We want the density of BaSrZrTiO6 (F-43m) to come to 5.77 g/cm³, give or take 0.01 g/cm³, and we look for the biaxial strain in the (001) plane that does this. Each run is a PBEsol calculation in Quantum ESPRESSO 7.5. Keep in mind that runs are possible only at -2.4, -1.6, -0.8 and 0 %.

We begin with −1.6 %, which gives 5.90 g/cm³. The value so far is too high. Since stretching a crystal usually lowers its density, the next run uses 0 %, which gives 5.77 g/cm³. This matches the target of 5.77 g/cm³ within the tolerance, so the search stops after two runs.